We search 11 crystals of space group C2 for one with a band gap of 1.532 eV within 0.300 eV, calculating band gap with HSEsol in VASP for one candidate at a time. Crystal structures were relaxed beforehand with r2SCAN.

For guidance, the already known mean atomic mass of the candidates is tabulated below.

| candidate | mean atomic mass (u) |
|---|---|
| ZrTiFe2Pb2Bi2O12 | 63.76 |
| GeC3O8 | 19.72 |
| SnSeS | 76.58 |
| CuAg5As2S8 | 63.08 |
| Si2GeO6 | 24.98 |
| Ge4PbO9 | 45.84 |
| TaNb3P4 | 72.95 |
| Al3Ga6InSb2P12 | 51.22 |
| In7As2P5 | 79.18 |
| Al3Ga6In2SbP12 | 50.93 |
| Y2ScIn3N6 | 54.27 |

Among crystals of space group C2, previous calculations indicate that those with a higher mean atomic mass mostly have a smaller band gap, which is used to select the next candidate.

Initial candidate: Y2ScIn3N6, with 2.285 eV. This is above the target, so the next candidate has a higher mean atomic mass: CuAg5As2S8, with a mean atomic mass of 63.08 u. It gives 1.353 eV. This crystal meets the criterion. The search ends after two runs.